Searching over pressure for a target volume per atom in PdTe2 (CdI2 type)

Here we search for one setting. What pressure brings the volume per atom of PdTe2 (CdI2 type) to 22.949 Å³? We accept any result within 0.100 Å³. The runs use VASP with r2SCAN. The answer must come from the settings we can actually run. Those are 0, 1.5, 3 and 6 GPa, and only those.

Run one, at 0 GPa, gives 25.060 Å³.

We are too high at the moment. Recall that pressure lowers the volume per atom. This points us to 3 GPa, which gives 23.848 Å³.

Fit a straight line to the last two points. The target falls at roughly 5.2 GPa. So we run at 6 GPa, the nearest setting. We get 22.996 Å³.

This is within the tolerance, and the search ends. In total we made three runs.